Candidates with a given elastic constant C13 from crystals of space group R3m that contain germanium

This section looks for a crystal among 9 crystals of space group R3m that contain germanium whose elastic constant C13 is 36.0 GPa, within 0.3 GPa. Candidates are calculated one after another with PBEsol in CP2K.

From earlier calculations, the candidates have the following values of the mean nearest-neighbour distance.

| candidate | mean nearest-neighbour distance (Å) |
|---|---|
| Ge4Te3Se | 2.76 |
| GeSnTeS | 2.84 |
| GeSnPCl | 2.77 |
| Si11Ge3 | 2.37 |
| Ge4TeSe3 | 2.71 |
| Ge4SnTe2S3 | 2.74 |
| GePbTeS | 2.88 |
| GeS | 2.59 |
| GeSe | 2.69 |

Earlier results for crystals of space group R3m that contain germanium show that those with a larger mean nearest-neighbour distance mostly have a lower elastic constant C13. This guides the choice of candidates. A first calculation for GeSnTeS yields an elastic constant C13 of 27.8 GPa. The result falls short of the target. Moving to a smaller mean nearest-neighbour distance, the next candidate is Si11Ge3 (2.37 Å), which gives 36.2 GPa. With this result, the search has found its crystal.